Target mean nearest-neighbour distance of WSnO4 (Pnna) reached through the biaxial strain in the (100) plane

The aim is a mean nearest-neighbour distance of 1.915 Å for WSnO4 (Pnna), within 0.001 Å. The biaxial strain in the (100) plane required is searched for with PET-OMAD-S in UPET. No settings other than -1, 0, +1 and +2 % were considered in the runs.

The first calculation, at 0 %, results in 1.908 Å. So far the value is too low. +1 % is tried next, since stretching a crystal usually moves its atoms apart. It gives 1.911 Å. A linear estimate from the last two runs places the target at about +2.3 %, so the nearest available setting, +2 %, is used. It gives 1.914 Å. The target of 1.915 Å is met within the tolerance, and the search is stopped.

The runs are summarised in the following table, in the order in which they were carried out.

| strain (%) | mean nearest-neighbour distance (Å) |
|---|---|
| 0 | 1.908 |
| 1 | 1.911 |
| 2 | 1.914 |